To find a crystal among 12 strontium-doped crystals whose substitution energy equals 0.9 eV within 0.1 eV, we calculated the substitution energy candidate by candidate using PBEsol in the unnamed code. The following table gives, for each candidate, the change in volume per atom known from earlier calculations.

| candidate | crystal structure | defect | change in volume (%) |
|---|---|---|---|
| Th5Bi3 | P6_3/mcm | Sr-doped, cell of 32 atoms | 0.1 |
| ThPt2 | cubic Laves | Sr-doped, cell of 24 atoms | -0.1 |
| LaSi2 | I4_1/amd | Sr-doped, cell of 30 atoms | 0.4 |
| LaYO3 | R32 | Sr-doped, cell of 30 atoms | 1.7 |
| K4BrCl3 | R-3m | Sr-doped, +1% biaxial strain in the (0001) plane, cell of 32 atoms | 1.4 |
| MgVO2 | C2/m | Sr-doped, cell of 32 atoms | 4.5 |
| LaInPd2 | P6_3/mmc | Sr-doped, cell of 32 atoms | 0.3 |
| BaCaTi2O6 | Amm2 | Sr-doped, cell of 40 atoms | -2.2 |
| KNbO3 | Amm2 | Sr-doped, cell of 30 atoms | -1.1 |
| La3Ag4Sn4 | Immm | Sr-doped, cell of 33 atoms | 0.4 |
| CaCu2O3 | Pmmn | Sr-doped, cell of 48 atoms | 1.4 |
| BaYAgTe3 | Cmcm | Sr-doped, cell of 36 atoms | -0.7 |

The choice of candidates was guided by earlier results for strontium-doped crystals, in which a larger change in volume per atom mostly goes together with a higher substitution energy.

We began with Sr-doped KNbO3, for which the calculation yields -2.5 eV. The value falls short of the target, and we therefore selected Sr-doped LaYO3, whose change in volume per atom of 1.7 % is larger. Its calculation gives 4.0 eV. The value exceeds the target, and we therefore selected Sr-doped BaYAgTe3, whose change in volume per atom of -0.7 % is smaller. Its calculation gives 0.4 eV. A straight line through the last two results puts the target at a change in volume per atom of about -0.4 %. Of the candidates left, Sr-doped ThPt2 comes nearest, with -0.1 %. It gives 0.3 eV. Against the rule of thumb, Sr-doped ThPt2 yields a value further from the target, so the change in volume per atom alone cannot account for the trend. We continued with the candidates still left. As the value lies below the target, the search continued with Sr-doped LaSi2, which has a larger change in volume per atom of 0.4 % and gives 0.9 eV. The crystal thus meets the target of 0.9 eV within the tolerance and is the one the search was aimed at.